The goal is a transverse speed of sound of 2.316 km/s, within 0.060 km/s, found among 10 crystals that contain zinc. The transverse speed of sound of each candidate is calculated in turn with PET-OMAD-S+D3(BJ) in UPET.

We have the volume per atom for all candidates from earlier calculations. They are listed here.

```
candidate     structure  volume per atom (Å³)
ZnO            wurtzite                  11.6
ZnCu2SnSe2S2         P1                  20.2
ZnGeSb2           I-42d                  27.1
Mg3Zn4CdS8           Pm                  20.5
Zn4SiGeSn2N8         P1                  11.8
Zn5Te3Se2         I-4m2                  24.8
ZnSiN2             R-3m                   8.3
MgZn2CdS4            Pm                  20.7
Zn6TeSe3S2         P3m1                  21.5
Zn6TeSe3S2           C2                  21.4
```

In earlier results for crystals that contain zinc, the transverse speed of sound was mostly lower where the volume per atom was larger. This helps decide which candidate to try.

The search opens with ZnO, whose transverse speed of sound is 2.494 km/s.

That is above the target. A crystal with a larger volume per atom should help, so Zn4SiGeSn2N8 (11.8 Å³) is next, giving 3.568 km/s.

With Zn4SiGeSn2N8 the result moved further from the target, so the volume per atom is only a rough guide. We continue. Since the result is too high, we turn to Zn6TeSe3S2 (P3m1), which has a larger volume per atom (21.5 Å³). It gives 2.307 km/s.

That fits the target of 2.316 km/s. The crystal is found after three runs.